Searching among crystals of space group P3m1 for a chosen minimum direct gap

The search covers 14 crystals of space group P3m1. The target is a minimum direct gap of 2.1 eV with a tolerance of 0.1 eV, and each candidate is calculated singly with r2SCAN+D4 in the unnamed code.

The mean atomic mass is already known for every candidate. The table below lists it.

```
candidate   mean atomic mass (u)
In2AsP                     83.88
Ga4TeSe2S                  74.56
Ga3InTeSe3                 86.06
Cd4SeS3                    78.10
Ga2AsP                     61.34
Al4Se3S                    47.11
AlGa2AsP2                  50.55
Zn3CdS4                    54.60
Ga3InS4                    56.53
Zn3In2S6                   56.19
GaAlP2                     39.66
Al2GaAs2P                  50.75
SrZnCdAs2                  83.05
GaIn2P3                    65.38
```

Earlier results for crystals of space group P3m1 show that the mean atomic mass and the minimum direct gap mostly move in opposite directions. This trend guides the choice of candidates.

The search starts with Al4Se3S, which gives 2.7 eV. Since the result is too high, a candidate with a higher mean atomic mass is chosen. Ga2AsP has a mean atomic mass of 61.34 u and gives 1.2 eV. Drawing a straight line through the two latest results gives a mean atomic mass of roughly 52.80 u. Among those left, Zn3CdS4 lies nearest, at 54.60 u. It yields 2.1 eV. With this result the sought crystal is found. The search is complete.